I tried to determine the biaxial strain in the (10-10) plane at which Ta5P6 (P6_3/mcm) reaches a volume per atom of 16.53 Å³, allowing a deviation of 0.02 Å³. All runs were done with MACE-MPA-0 in MACE. Only 0, +0.75, +1.5 and +2.25 % could be used as settings in my runs.

The first calculation was at 0 %, and the result was 16.21 Å³. Because stretching a crystal usually gives it more volume, and my value was too low, I tried +0.75 % next and obtained 16.37 Å³. The straight line through the two most recent points meets the target at about +1.50 %, so I chose +1.5 % as the nearest possible setting. This gave 16.52 Å³. Since this lies within the tolerance, I took it as the final result and stopped.

Here are all the runs described above, in the order in which I carried them out.

| strain (%) | volume per atom (Å³) |
|---|---|
| 0 | 16.21 |
| 0.75 | 16.37 |
| 1.5 | 16.52 |